Selecting from crystals that contain oxygen by elastic constant C11

Among 17 crystals that contain oxygen, one with an elastic constant C11 of 284.4 GPa (tolerance 8.0 GPa) is sought. Candidates are calculated one after the other with SevenNet-l3i5 in SevenNet 0.13.0.

For each candidate, the formation energy is already known from previous calculations. The values are:

| candidate | formation energy (eV/atom) |
|---|---|
| TiPbSeO2 (P4/mmm) | -1.60 |
| SrTaNO2 (P4mm) | -2.36 |
| LiAlSn2O6 (R3) | -1.99 |
| InRePb2O6 (Fm-3m) | -1.25 |
| Mg4SiGeO8 (P3m1) | -2.52 |
| Ba3HfSn2O9 (P4/mmm) | -2.59 |
| LiNbO3 (R-3c) | -2.45 |
| CdCu2O3 (P3m1) | -0.55 |
| Mg4Sb2O (I4/mmm) | -0.97 |
| NaNb2CuO6 (R3) | -2.09 |
| ScZn2InO5 (P6_3/mmc) | -2.01 |
| Sc2Zr2O7 (Fd-3m) | -3.17 |
| Sr3Zr2SnO9 (P4/mmm) | -2.86 |
| Y6O (P-31m) | -0.99 |
| ZnAl2O4 (spinel) | -2.63 |
| Ca2Ti2O5 (P4/mmm) | -2.89 |
| Sr3LiSbO6 (R-3c) | -2.40 |

The choice of candidates is guided by earlier results for crystals that contain oxygen, in which a higher formation energy mostly came with a lower elastic constant C11.

A first calculation, for Sc2Zr2O7, yields 309.3 GPa. This is too high, so a crystal with a higher formation energy is next: Ca2Ti2O5, whose formation energy is -2.89 eV/atom. It gives 289.6 GPa. This crystal is the one sought, and the search ends with two runs in total.